Finding the thickness of a film with (010) faces at which Zn2CdHgS4 (Cm) reaches a given minimum direct gap

Using r2SCAN in VASP, we search for the thickness of a film with (010) faces at which the minimum direct gap of Zn2CdHgS4 (Cm) lies within 0.04 eV of 2.41 eV. Before these calculations, the structures were relaxed with PBEsol, a different method. Only the settings 3.9, 5.9, 7.9 and 9.9 Å are open to calculation, so the search proceeds over this list alone.

We begin at 3.9 Å and obtain 2.78 eV.

The first run sat at the very edge of the available settings, and its value came out too high. That leaves only one direction in which to move, so the next run uses 5.9 Å. The result is 2.41 eV.

The result is within the tolerance of the target, so we stop here, having made two runs.